For InAgO2 (R-3m), the thickness of a film with (11-20) faces that gives a minimum direct gap of 0.60 eV, within 0.01 eV, is sought with vdW-DF-cx calculations in SIESTA. Structures were relaxed beforehand with PBEsol. Runs can be made at 4.9, 6.6, 8.2 and 9.9 Å and at no other settings.

Starting at 8.2 Å gives 0.51 eV.

One run cannot tell which way raises the value. A run at 9.9 Å gives 0.49 eV.

The last step went the wrong way, so 6.6 Å, on the other side, is next. It gives 0.60 eV.

This is within tolerance of the target, 0.60 eV, and the search ends after three runs.